## Biaxial strain in the (001) plane as a control parameter for the volume per atom of AuPdSn8 (C222)

This protocol describes a search for the biaxial strain in the (001) plane at which the volume per atom of AuPdSn8 (C222) equals 25.15 Å³ within 0.04 Å³. All runs use MACE-MPA-0 in MACE. Each run must use one of the settings -1, 0, +1 and +2 %. Other settings are not available.

Run 1 is made at 0 %. Result: 25.39 Å³. Known from physics: stretching a crystal usually gives it more volume. With the current value too high, the search moves to -1 % and obtains 25.16 Å³. This lies within the tolerance around the target of 25.15 Å³, so the search ends after two runs.